Locating a crystal with a specified volume per atom among crystals of space group I-4

Among 11 crystals of space group I-4, we look for one whose volume per atom lies within 0.6 Å³ of 10.2 Å³. The calculations use VASP 6.6.1 at the AM05 level, one candidate at a time. Below, the candidates are listed together with their mean atomic mass, which is known beforehand.

| candidate | mean atomic mass (u) |
|---|---|
| SiGeSn2O8 | 39 |
| BNO4 | 15 |
| InAgGeSe4 | 87 |
| BAsO4 | 25 |
| Ga2CdS4 | 54 |
| ScPS4 | 34 |
| SiGeO4 | 27 |
| YV2AlO8 | 29 |
| BPO4 | 18 |
| Ga2CdSe4 | 81 |
| CaZrTiPbO6 | 48 |

The choice of candidate is guided by earlier results for crystals of space group I-4: in these, the mean atomic mass and volume per atom mostly rise together, so a higher mean atomic mass points to a larger volume per atom.

We begin with CaZrTiPbO6, which gives 12.5 Å³. The result lies above the target. We therefore move to a lower mean atomic mass and try SiGeSn2O8 (39 u), which gives 10.1 Å³. This crystal meets the target of 10.2 Å³, which concludes the search after two runs.